This section seeks the strain along [100] under uniaxial stress for which W2Mo2Se3S5 (Pm) attains a volume per atom of 17.702 Å³, allowing a deviation of 0.030 Å³. The volume per atom is calculated with GFN1-xTB using tblite. Runs were possible at -2.4, -1.2, 0, +1.2 and +2.4 % only, and the discussion below is confined to these settings.

As a starting point, the calculation at 0 % gives 18.010 Å³. At -2.4 %, the calculation gives 17.707 Å³. This setting was selected because the preceding value was too high and because stretching a crystal usually gives it more volume. With this result, the target of 17.702 Å³ is met within the tolerance, and the search concludes after two runs.